# A screen of crystals of the WC type for a chosen volume per atom

We have 10 crystals of the WC type. We want one whose volume per atom is 14.89 Å³, give or take 0.40 Å³. The volume per atom comes from r2SCAN+rVV10 calculations in VASP, one crystal after another. Known in advance: the mean atomic mass of each candidate. Here it is:

\begin{tabular}{lr}
\hline
candidate & mean atomic mass (u) \\
\hline
VSe & 65 \\
MoC & 54 \\
ZrSe & 85 \\
VN & 32 \\
LuZr & 133 \\
InAg & 111 \\
MoP & 63 \\
HfSe & 129 \\
WN & 99 \\
FeNi & 57 \\
\hline
\end{tabular}

In crystals of the WC type, mean atomic mass and volume per atom mostly rise together: a higher mean atomic mass goes with a larger volume per atom. Earlier results show this, and we use it here. We calculate InAg first. It gives 20.20 Å³. This is too high. So the next crystal should have a lower mean atomic mass. We take VSe, with mean atomic mass 65 u. It gives 15.34 Å³. A straight line through the last two results reaches the target at a mean atomic mass near 61 u. The closest candidate still left is MoP (63 u), which gives 14.35 Å³. Result: no match. By the search rule and the data so far, the mean atomic mass should lie between 63 u and 65 u. The remaining candidates all fall outside this range. Closest result: VSe, with 15.34 Å³.